The task: find the biaxial strain in the (0001) plane at which NiPdO2 (R-3m) has a volume per atom of 10.63 Å³, give or take 0.02 Å³. Each trial is an r2SCAN+SOC calculation run in the unnamed code. Only the settings -1, -0.5, 0, +0.5 and +1 % are open to us, so we work with these.

The first run, at 0 %, gives 10.57 Å³. With the result too low, we use a piece of physics: stretching a crystal usually gives it more volume. That puts the next setting at +0.5 %, and the calculation gives 10.64 Å³. That is close enough to the target of 10.63 Å³, and we can stop. An interpolation between the runs shows that exactly 10.63 Å³ would come at about +0.429 %.